The task: find one of 9 crystals of four elements whose elastic constant C12 is 38 GPa, within 4 GPa. We calculate candidates one by one with PBE in VASP. For each candidate, earlier calculations provide the formation energy. We list these values below.

\begin{tabular}{lrr}
\hline
candidate & structure & formation energy (eV/atom) \\
\hline
Zn4Te2SeS & P3m1 & -0.55 \\
BaCaHf2O6 & P4/mmm & -3.32 \\
CdHgSeS & P3m1 & -0.37 \\
Cd4Te2SeS & P3m1 & -0.51 \\
ScInCdO4 & R3m & -2.07 \\
BaTiAl2O6 & R-3 & -3.00 \\
HfAl2GeO6 & P4/mmm & -2.38 \\
KAg2PS4 & I-42m & -0.48 \\
Hf2Si2PI & P4mm & -0.61 \\
\hline
\end{tabular}

Among crystals of four elements, a higher formation energy mostly goes with a lower elastic constant C12, as earlier results show. This guides our next pick.

We start with Hf2Si2PI. The result is 46 GPa. Above the target. Next comes KAg2PS4, with a higher formation energy of -0.48 eV/atom. It gives 44 GPa. Too high. CdHgSeS has a higher formation energy, -0.37 eV/atom. Its result is 40 GPa. So this crystal is the one we want. The search ends.